To find the biaxial strain in the (001) plane at which Al2WMo (C2/m) attains a Fermi velocity of 6.444 ×10⁵ m/s, within 0.020 ×10⁵ m/s, we performed a series of PBE calculations with GPAW 26.7.0. The crystal structures used in these calculations had been relaxed beforehand with r2SCAN. Since runs are possible only at -2, -1, 0, +1 and +2 %, the answer is restricted to these values.

The search started from 0 %, which gives a value of 6.346 ×10⁵ m/s. The value is below the target, but a single point cannot reveal which way to move, so a further calculation at +2 % was performed. It gives 6.057 ×10⁵ m/s. From a linear estimate through the previous two runs, the target should lie at about -0.7 %. The closest setting that can be used is -1 %, and it gives 6.454 ×10⁵ m/s. The result is thus within the tolerance, and the search concluded after three runs in total.

All calculations referred to in the preceding paragraphs are gathered in the table below, listed chronologically.

```
strain (%),mean Fermi velocity (×10⁵ m/s)
0,6.346
2,6.057
-1,6.454
```